Here, 11 crystals of space group P6_422 are candidates for a mean nearest-neighbour distance of 1.929 Å, with a tolerance of 0.040 Å. Their mean nearest-neighbour distances are calculated singly with PBE, run in VASP, until one fits.

Each candidate's mean atomic mass is known from the outset and appears in the table below.

```
candidate	mean atomic mass (u)
TiO2	26.62
CdTe	120.00
WSi2	80.00
CrSi2	36.06
SiO2	20.03
VSi2	35.70
ZnSe	72.18
MgTe	75.95
MoPb2	170.12
ZnS	48.72
MoSi2	50.71
```

Earlier results for crystals of space group P6_422 show that those with a higher mean atomic mass mostly also have a larger mean nearest-neighbour distance, and this guides the choice among the candidates.

Beginning with VSi2, the mean nearest-neighbour distance is found to be 2.489 Å. The last result lies above the target, which points to a crystal with a lower mean atomic mass. SiO2, at 20.03 u, produces 1.623 Å. Linear estimation gives a mean atomic mass of about 25.57 u for the target. Among the candidates left, TiO2 lies nearest at 26.62 u, and its result is 1.824 Å. No crystal emerged from this search. According to the results and the rule that steered it, the crystal in question ought to have a mean atomic mass of between 26.62 u and 35.70 u, but none of the candidates still untried lies there. The nearest value, 1.824 Å, belonged to TiO2.